# Searching among crystals that contain germanium for a crystal with a chosen minimum direct gap

Target for this search: a minimum direct gap of 2.3 eV, within 0.1 eV, among 17 crystals that contain germanium. Candidates are calculated in turn with vdW-DF2 in SIESTA. As input, the calculations used structures previously relaxed with PBEsol. Each candidate comes with a known mean atomic mass, listed here.

```
candidate,structure,mean atomic mass (u)
In2Ge2O7,C2/m,44.26
Si6Ge7Sn,R3,56.83
GeO2,P6_222,34.88
SiGe2SnO8,C2/m,35.00
Si5GeN8,Pm,23.22
SiGe,Imm2,50.36
Ge3Sn3N8,R3,49.01
ZrHf2GeO8,Pmm2,54.07
SiGeO4,I4_1md,27.45
HfSiGe2O8,C2/m,39.99
Si3Ge3N8,P-6,29.59
Hf3Ge3N8,R3,61.82
Si7Ge,Cm,33.65
SiGe,P3m1,50.36
Si2GeO6,C2,24.98
Rb4GeS4,P-43m,60.30
YTlGe2N4,I-4,61.82
```

For crystals that contain germanium, earlier results indicate that minimum direct gap mostly falls where mean atomic mass is higher. The search uses this to pick candidates.

The search begins with Si3Ge3N8, which gives 3.3 eV.

Since the result is above the target, HfSiGe2O8 is chosen next for its higher mean atomic mass of 39.99 u. Its result is 2.2 eV.

Being within the tolerance, this crystal concludes the search.